At what pressure does the density of ZnSiP2 (chalcopyrite) reach 3.45 g/cm³ within 0.02 g/cm³? Runs with PBE in the unnamed code settle this. Calculations are available only at 0, 1.8, 3, 4.2 and 9 GPa, so the answer must be chosen from these settings.

The search begins at 1.8 GPa with a value of 3.41 g/cm³.

It is known that pressure raises the density. The present value is too low, so the search moves to 3 GPa and obtains 3.45 g/cm³.

With this result inside the tolerance, the search stops.